The aim is to find the pressure that brings the Drude plasma energy of Ta (bcc) to 9.368 eV within 0.050 eV, using r2SCAN calculations performed in VASP. The available runs are restricted to the settings 0, 5, 10 and 20 GPa.

The search starts at 0 GPa, where the result is 8.848 eV. Because the initial run was made at the extreme setting and its value was too low, the search could continue in one direction only. At 5 GPa the value is 9.097 eV. The last two results, joined by a straight line, reach the target at roughly 10.4 GPa. At 10 GPa, the nearest available setting, the result is 9.335 eV. This lies within the tolerance, and the search is complete after three runs.